# Target band gap of ZnS (zinc blende): determination of the biaxial strain in the (001) plane

Target: a band gap of 2.586 eV for ZnS (zinc blende), within 0.010 eV, set by biaxial strain in the (001) plane. Runs use r2SCAN in VASP 6.6.1. Settings other than -1.5, 0, +1.5 and +3 % are not available.

Starting at −1.5 % gives 2.726 eV. Since the first run, at an extreme setting, came out too high, only the settings on one side remain. Setting 0 % follows and gives 2.714 eV. Right direction, too short a step. The next run, further on at +1.5 %, gives 2.583 eV. The target 2.586 eV is met within the tolerance, which ends the search after three runs.

Below, the same runs appear in the order in which they were carried out.

| strain (%) | band gap (eV) |
|---|---|
| −1.5 | 2.726 |
| 0 | 2.714 |
| 1.5 | 2.583 |